In this exercise, the lattice parameter a of 12 crystals of space group P3m1 that contain iodine is calculated candidate by candidate with PET-OMat-S+D3(BJ) in UPET 0.3.1, until one is found at 4.41 Å within 0.03 Å.

For all candidates, the mean atomic mass is known in advance. The values are as follows.

| candidate | mean atomic mass (u) |
|---|---|
| Be2AsI | 54.96 |
| Ca2BiI | 104.01 |
| HgPbI4 | 152.56 |
| Mg2IBr3 | 69.20 |
| CaPb2I6 | 135.10 |
| Ca2AsI | 70.49 |
| Ca2SbI | 82.20 |
| LuCuBiI | 143.60 |
| CdI2 | 122.07 |
| Zn4P2IBr | 66.28 |
| AgAuI2 | 139.66 |
| Be2PI | 43.97 |

Since earlier results for crystals of space group P3m1 that contain iodine show that a higher mean atomic mass mostly accompanies a larger lattice parameter a, we let the mean atomic mass guide the choice. For Ca2BiI, the first candidate, the lattice parameter a is found to be 4.72 Å. Too high a value calls for a lower mean atomic mass. The next candidate is Mg2IBr3, at 69.20 u, and it yields 3.91 Å. A linear estimate from the last two results places the target near a mean atomic mass of 90.69 u. The closest remaining candidate is Ca2SbI, with 82.20 u. It yields 4.64 Å. A straight line through the last two results puts the target at a mean atomic mass of about 78.10 u. Of the remaining candidates, Ca2AsI comes nearest (70.49 u), and it gives 4.39 Å. This crystal is therefore the one sought, and the search ends here.